### Searching among films that contain tantalum for a chosen density of states near the Fermi level

Among 12 films that contain tantalum, the aim is one with a density of states near the Fermi level of 0.532 states/eV per atom, give or take 0.040 states/eV per atom. The density of states near the Fermi level is calculated with PBEsol in SIESTA for one candidate after another.

Earlier calculations already give the mean nearest-neighbour distance of each candidate, as the table shows.

```
candidate        crystal structure                     film  mean nearest-neighbour distance (Å)
TiTaNi2Si4(001)                  –  10 Å, Ta at the surface                                2.354
Ta2Al3Cu3(100)                   –   8 Å, Cu at the surface                                2.592
TaW(110)                         –   9 Å, Ta at the surface                                2.730
Ta2Al3In3(100)                   –   8 Å, In at the surface                                2.757
Ta2Nb3N5(11-20)                  –   7 Å, Ta at the surface                                2.128
Ti2Ta(11-20)                     –   9 Å, Ta at the surface                                2.709
TiTaSi4(001)                     –   9 Å, Ta at the surface                                2.542
TaHgS2(11-20)                 R-3m                    5.0 Å                                2.533
TaWMo(100)                    Fmm2                    8.0 Å                                2.608
Hf3Ti2Ta4(100)                   –   7 Å, Ta at the surface                                2.816
TaAlNiRu(110)                 P4mm                    8.4 Å                                2.520
TaP(11-20)                 WC type                   10.0 Å                                2.483
```

Among films that contain tantalum, a larger mean nearest-neighbour distance has mostly gone together with a higher density of states near the Fermi level in earlier results, and that pattern guides the search.

To begin, Ta2Al3In3(100) is calculated. Its density of states near the Fermi level is 0.609 states/eV per atom. Since the value is above the target, Ti2Ta(11-20) follows, its mean nearest-neighbour distance of 2.709 Å being smaller. It returns 1.488 states/eV per atom. That result for Ti2Ta(11-20) does not fit the rule of thumb, showing that more than mean nearest-neighbour distance is at play. More candidates remain to be tried. Since the value is above the target, Ta2Nb3N5(11-20) follows, its mean nearest-neighbour distance of 2.128 Å being smaller. It returns 0.546 states/eV per atom. That matches the target of 0.532 states/eV per atom, so this crystal is the one sought.